Screening crystals that contain phosphorus by mean nearest-neighbour distance

Which of 12 crystals that contain phosphorus has a mean nearest-neighbour distance of 2.212 Å, within 0.020 Å? The mean nearest-neighbour distance is calculated with PET-OMat-S in UPET, one candidate at a time.

The candidates and their known mean atomic masses:

```
candidate,structure,mean atomic mass (u)
AlInAsP,Pm,61.9
ZnP4,P4_12_12,37.9
Ga3Sb2As4P,R3m,78.3
Al2CuPSe2,I-4m2,51.1
AlGa4In3P8,Pm,56.1
InB4P5,Cm,31.3
LuScBiP,P2_1/m,115.0
GaIn2Sb2P,P3m1,95.6
LiCdP,half-Heusler,50.1
MnP4,P-1,35.8
GaSbP2,Pmmn,63.4
In4CdP4S,R3m,72.8
```

For crystals that contain phosphorus, earlier results show mean atomic mass and mean nearest-neighbour distance mostly rising together. A higher mean atomic mass therefore points to a larger mean nearest-neighbour distance. The first candidate is GaSbP2, with a mean nearest-neighbour distance of 2.643 Å. This is too high, so the next candidate has a lower mean atomic mass: InB4P5, at 31.3 u. It gives 2.030 Å. By a linear estimate from the last two results, the target lies near a mean atomic mass of 40.8 u. The closest candidate left is ZnP4 (37.9 u), which yields 2.269 Å. Linear estimate: a mean atomic mass of about 36.3 u. Nearest remaining candidate: MnP4, at 35.8 u, giving 2.216 Å. The search ends here. This crystal meets the target of 2.212 Å.